Which of 10 crystals of space group P2/c that contain oxygen has an effective hole mass of 0.88 mₑ, within 0.06 mₑ? We calculate the effective hole mass with PBE in VASP 6.6.1, one candidate after another.

Earlier calculations give the band gap of each candidate, as the following table lists.

| candidate | band gap (eV) |
|---|---|
| LuNbO4 | 3.40 |
| Mg2SO4 | 1.16 |
| SiGeO4 | 2.91 |
| NbBiO4 | 2.26 |
| LaTaO4 | 3.89 |
| TaInO4 | 3.50 |
| HfSnO4 | 3.18 |
| Cd2SO4 | 1.71 |
| Mn2SO4 | 0.33 |
| YNbO4 | 3.44 |

For crystals of space group P2/c that contain oxygen, earlier results link a larger band gap to a mostly larger effective hole mass, and the search relies on this link.

The first candidate is Cd2SO4, and its effective hole mass comes out as 0.60 mₑ. We continue with NbBiO4, whose band gap is larger at 2.26 eV, because the last result is too low. This yields 0.88 mₑ. The result matches the target within the tolerance, which identifies this crystal as the one sought.